**Search over biaxial strain in the (001) plane for a chosen strain normal to the plane of SrNbO3 (cubic perovskite)**

Using PBE in VASP, I searched for the biaxial strain in the (001) plane at which SrNbO3 (cubic perovskite) has a strain normal to the plane of 0.29 %, to within 0.06 %. The available runs cover -1, -0.5, +0.5 and +1 % and nothing in between.

Starting at +1 %, I obtain -0.61 %. At this point the value was too low, and it is known that a crystal that is stretched in a plane usually gets thinner across it. Following that, I tried -0.5 %, which gave 0.32 %. That is within the tolerance, so I ended the search here after two runs.